The task was to identify which of 10 crystals that contain bismuth has a minimum direct gap of 0.71 eV within 0.03 eV. The minimum direct gap was computed successively for individual candidates with LAK in VASP 6.6.1. The structures entering these calculations had been optimized with PBE+D3(BJ).

The known values of the mean atomic mass for the candidates are given in the following table.

| candidate | structure | mean atomic mass (u) |
|---|---|---|
| Bi2Se3 | R-3m | 131 |
| Bi2Te3 | R-3m | 160 |
| BiSbTe3 | R3m | 143 |
| Bi3SbTe6 | R3m | 151 |
| BiSb3Se6 | R3m | 105 |
| Bi2Te2Se | R-3m | 150 |
| BiSbS3 | Cm | 85 |
| InBiTeSe2 | R3m | 122 |
| Sc2BiSbTe2Se4 | Cm | 99 |
| BiSbS3 | R3m | 85 |

Earlier results for crystals that contain bismuth show that those with a higher mean atomic mass mostly have a smaller minimum direct gap. This trend was used to guide the choice among the candidates.

The search started with BiSbTe3, whose minimum direct gap comes out as 0.25 eV. The value lies below the target. The next candidate, Sc2BiSbTe2Se4, has a lower mean atomic mass of 99 u and gives 0.72 eV. The result lies within the tolerance, and this crystal is therefore the one sought.